Screening crystals of space group P6_3/mmc that contain oxygen for a target density

Calculations with PBEsol in VASP are run on 12 crystals of space group P6_3/mmc that contain oxygen in turn. The aim is a density of 8.55 g/cm³. The tolerance is 0.20 g/cm³. For all candidates, the mean atomic mass is known in advance. It is listed in the following table.

| candidate | mean atomic mass (u) |
|---|---|
| ZnO | 40.7 |
| GaO | 42.9 |
| YScO3 | 36.4 |
| LiO | 11.5 |
| SnO | 67.4 |
| ScHO2 | 19.5 |
| CaO | 28.0 |
| SrO | 51.8 |
| PbO | 111.6 |
| CsTlO2 | 92.3 |
| Ti2O | 37.2 |
| Zr2O | 66.1 |

Earlier results for crystals of space group P6_3/mmc that contain oxygen show that those with a higher mean atomic mass mostly have a higher density. This guides the choice of candidates.

The search begins with ScHO2, which gives a density of 3.25 g/cm³.

Since the value is too low, the next crystal needs a higher mean atomic mass. CsTlO2 has a mean atomic mass of 92.3 u. Its calculated value is 8.55 g/cm³.

The sought crystal has been found. No further candidates are checked.